## Matching a required maximum zone-centre phonon frequency without LO shift within crystals that contain barium

Among 10 crystals that contain barium, which one has a maximum zone-centre phonon frequency without LO shift of 316 cm⁻¹ to within 20 cm⁻¹? I find out by calculating candidates one by one with MACE-MPA-0, in MACE 0.3.16.

I list the volume per atom of each candidate as found in earlier calculations.

```
candidate   structure  volume per atom (Å³)
Ba2MgAs2       Cmc2_1                33.295
Ba2HfNbO6      P4/mmm                14.628
BaSr2Hf3O9     P4/mmm                14.417
BaHfTiSnO6      F-43m                13.617
BaMnS3       P6_3/mmc                22.066
Ba2HfSi2O8       P4bm                15.764
Ba2SrPb3O9         Pm                16.310
BaHf2PbO6          Pm                14.768
BaPt4Si4         I4/m                18.940
BaSrO4           I422                15.630
```

Among crystals that contain barium, a larger volume per atom has mostly gone with a lower maximum zone-centre phonon frequency without LO shift in earlier results. I let this guide which candidate to try. For Ba2SrPb3O9, the first candidate, the result is 575 cm⁻¹. Since the result lies above the target, I choose a candidate with a larger volume per atom. It is BaMnS3 (22.066 Å³), and the result is 303 cm⁻¹. This crystal meets the target of 316 cm⁻¹, so the search ends here.